### Which of the crystals that contain palladium has the wanted mean nearest-neighbour distance

The search covers 9 crystals that contain palladium for a mean nearest-neighbour distance of 2.40 Å, within 0.02 Å. Each candidate is run separately with RPBE in GPAW. Already known for all candidates is the mean atomic mass:

```
candidate           mean atomic mass (u)
CaPd2As2 (I4/mmm)                   80.6
NiPdSi2 (P4mm)                      55.3
AuPd3SnBi (P3m1)                   140.7
PdRuGe2 (Pmn2_1)                    88.2
AuPd3 (Cu3Au type)                 129.1
SrPd2As2 (I4/mmm)                   90.1
Na2PdH4 (I4/mmm)                    22.3
LaPd3 (Cu3Au type)                 114.5
BaPd2As2 (I4/mmm)                  100.0
```

The choice is guided by earlier results for crystals that contain palladium: a higher mean atomic mass has mostly come with a larger mean nearest-neighbour distance.

First up is CaPd2As2, at 2.71 Å.

This is too high. The next candidate should have a lower mean atomic mass. NiPdSi2, at 55.3 u, gives 2.40 Å.

This is the crystal that was wanted, and the search ends.